The search concerns 13 crystals of space group P3m1 that contain tantalum, of which one with a volume per atom of 17.39 Å³ (within 0.20 Å³) is wanted. Each volume per atom is calculated separately with PBEsol in GPAW.

Each candidate is listed below with its mean atomic mass, known in advance.

| candidate | mean atomic mass (u) |
|---|---|
| Ta5Ge3PbC3 | 113.82 |
| Ti2TaW3 | 138.03 |
| TiTa3Al2C2 | 83.59 |
| TaSiSnC | 84.94 |
| TiTa | 114.41 |
| TaNbGe | 115.50 |
| ZrTaNb2N4 | 64.25 |
| TaVC | 81.30 |
| TiTa2V5C4 | 59.38 |
| TaNbAs2 | 105.92 |
| TiTa2AlCo8 | 75.68 |
| TaNbC | 95.29 |
| TaNbSi | 100.65 |

It is known from earlier results for crystals of space group P3m1 that contain tantalum that the volume per atom is mostly larger when the mean atomic mass is higher. The search is directed accordingly.

The search starts with TiTa2V5C4, giving 11.71 Å³.

The result falls short of the target, and a candidate with a higher mean atomic mass is therefore chosen, namely TaNbAs2 (105.92 u). It yields 18.06 Å³.

A straight line through the last two results places the target at a mean atomic mass of about 101.01 u. Of the remaining candidates, TaNbSi comes nearest (100.65 u) and gives 17.22 Å³.

The target is met by this crystal, so no further candidates are examined.